This search finds the biaxial strain in the (001) plane for which the mean nearest-neighbour distance of Sc3TaO7 (C222_1) equals 2.026 Å within 0.001 Å. Calculations: PBE, VASP. The available settings are -2, -1, 0, +1 and +2 %. No other settings can be run.

Starting at 0 % yields 2.029 Å. So far the result is too high. We know that stretching a crystal usually moves its atoms apart. This points to −2 %, which gives 2.019 Å. From the last two runs, a straight line hits the target at roughly −0.6 %. At −1 %, the closest setting, the result is 2.026 Å. That is close enough to 2.026 Å. The search stops after three runs.